A search over the share of Al replaced by Ga for a target density of ThAlRh (P-62m)

The task is to find the share of Al replaced by Ga that brings the density of ThAlRh (P-62m) to 10.224 g/cm³, within 0.060 g/cm³. Each run is a calculation with r2SCAN in the unnamed plane-wave code. The choice of setting is limited. A run can be made at 0, 33.3, 66.7 and 100 % only.

The search starts at 100 %, which gives 11.027 g/cm³.

The value from the first run is too high. That run used the outermost setting, so nothing lies further in that direction. We therefore turn to 66.7 %, and obtain 10.609 g/cm³.

A straight line through the last two runs reaches the target at about 36 %. The nearest available setting is 33.3 %. It gives 10.186 g/cm³.

This is within the tolerance. No further run is needed.